Suppose we need the volume per atom of La4Zr3O12 (R-3) to be 13.47 Å³, within 0.03 Å³. We find the biaxial strain in the (10-10) plane that achieves this by calculating with PET-MAD-S 1.6 in UPET 0.3.1 at one setting after another. The calculations can only be run at the following settings: -1.6, -0.8, 0, +0.8 and +1.6 %.

Our first calculation is at 0 %. The result is 13.74 Å³.

The result so far is too high. Since stretching a crystal usually gives it more volume, the next setting should lie on the side that corrects this, so we ran −0.8 %, which gave 13.60 Å³.

Assuming the result changes linearly through the last two runs, the target lies at about −1.54 %. Using the nearest possible setting, −1.6 %, we obtain 13.46 Å³.

This result meets the target within the tolerance, so we stopped the search at this point.